There are 13 candidates, all of them crystals of two elements. We want one with a volume per atom of 18 Å³, accurate to 1 Å³. The calculations use PBE+D3(BJ), run in VASP.

For all candidates, the mean atomic mass is known in advance. The values are as follows.

```
candidate	mean atomic mass (u)
GeS (Pnma)	52.34
C4N (Pm-3m)	12.41
ScRu3 (Cu3Au type)	87.04
LiF (rock salt)	12.97
H2Se (CdI2 type)	27.00
ZnS (P3_221)	48.72
CuI (P4/nmm)	95.22
HgTe (rock salt)	164.09
BN (P2_1/m)	12.41
Be2Al (P6/mmm)	15.00
NaI4 (C2/m)	106.12
CdF2 (R-3m)	50.14
CdSe (rock salt)	95.69
```

Earlier results for crystals of two elements show a trend. Those with a higher mean atomic mass mostly have a larger volume per atom. We use this to guide the choice.

The search begins with CuI, which gives 25 Å³. Too high. Next comes GeS, with a lower mean atomic mass of 52.34 u. It yields 21 Å³. A linear estimate from the last two results suggests a mean atomic mass of about 20.18 u. Among those left, Be2Al is nearest, at 15.00 u. Its result is 11 Å³. The linear estimate gives a mean atomic mass of 41.14 u. The best match left is ZnS, at 48.72 u. The calculation gives 18 Å³. The result agrees with the target 18 Å³ within the tolerance. The search ends with this crystal after four runs.